The aim is a density of 4.0 g/cm³ for EuAl9Co2 (P6/mmm), within 0.1 g/cm³. The pressure required is searched for with PBE in VASP 6.6.1. No settings other than 0, 5, 10 and 15 GPa were considered in the runs.

A first run at 5 GPa gives 4.3 g/cm³. The result is too high, and pressure raises the density. The next setting is therefore 0 GPa, for which 4.1 g/cm³ is obtained. This is within the tolerance, and the search is ended.